# Which of the crystals of space group C2/m has the wanted minimum direct gap

Which of 10 crystals of space group C2/m has a minimum direct gap of 3.6 eV, within 0.1 eV? We calculate the minimum direct gap one candidate at a time with PBEsol in VASP 6.6.1.

Earlier calculations give the formation energy of each candidate. They are listed below.

| candidate | formation energy (eV/atom) |
|---|---|
| Zn3Sb2S2Cl8 | -0.829 |
| SnCS4 | 0.103 |
| HfCu2Se3 | -0.739 |
| Y3ScGa2N6 | -1.231 |
| SrCa3O4 | -2.987 |
| Si2C3 | 0.589 |
| HfSiGe2O8 | -2.437 |
| Al6GaInN8 | -0.956 |
| YScIn2N4 | -0.901 |
| YCu3Au2O6 | -0.915 |

In crystals of space group C2/m, a smaller minimum direct gap mostly goes with a higher formation energy, according to earlier results. This guides the search. For Zn3Sb2S2Cl8, the first candidate, the minimum direct gap is 2.8 eV. Since the result is too low, the next candidate has a lower formation energy: Al6GaInN8, at -0.956 eV/atom, giving 3.1 eV. The value is below the target. We move to a lower formation energy and try Y3ScGa2N6 (-1.231 eV/atom), which gives 1.2 eV. The result for Y3ScGa2N6 moved away from the target, against the rule of thumb. So the formation energy is not all that counts. We continue. Since the result is too low, the next candidate has a lower formation energy: SrCa3O4, at -2.987 eV/atom, giving 3.6 eV. This is the crystal we wanted. We stop here.